Exercise: at which share of Te replaced by Se does the mean nearest-neighbour distance of WSnTe4 (Imma) reach 2.7697 Å, within 0.0100 Å? We answer this with calculations using r2SCAN in VASP. The runs can be done at 0, 25, 50, 75 and 100 %. No other settings are possible.

At 100 %, the first calculation gives 2.5674 Å. Step 2. The value from the first run is too low. That run used an end setting, so all remaining settings lie on one side of it. We take 75 % next. The result is 2.6085 Å. The direction was right. The step was too small. A run at 25 % gives 2.6985 Å. The last step went the right way, but not far enough. So the next run is at 0 %, further on. It gives 2.7690 Å. That is within the tolerance, and no further run is needed.